Matching the band gap of Se (R-3) to a target through the pressure

Question: which pressure gives Se (R-3) a band gap of 1.4 eV, to within 0.1 eV? Runs with GPAW at the GLLB-SC level settle it. Prior to these runs, each structure was relaxed with HSE06+D3. Runs are available only at 0, 2, 4, 6 and 8 GPa.

The run at 6 GPa comes first and gives 1.6 eV. This exceeds the target, but a single run cannot show the direction. At 2 GPa, the second run yields 2.0 eV. A linear estimate from the last two runs puts the target at about 8.0 GPa, so we run the closest setting, 8 GPa, and get 1.4 eV. This lies close enough to the target of 1.4 eV, and the search is complete after three runs.

The table lists every run above in order.

\begin{tabular}{lr}
\hline
pressure (GPa) & band gap (eV) \\
\hline
6 & 1.6 \\
2 & 2.0 \\
8 & 1.4 \\
\hline
\end{tabular}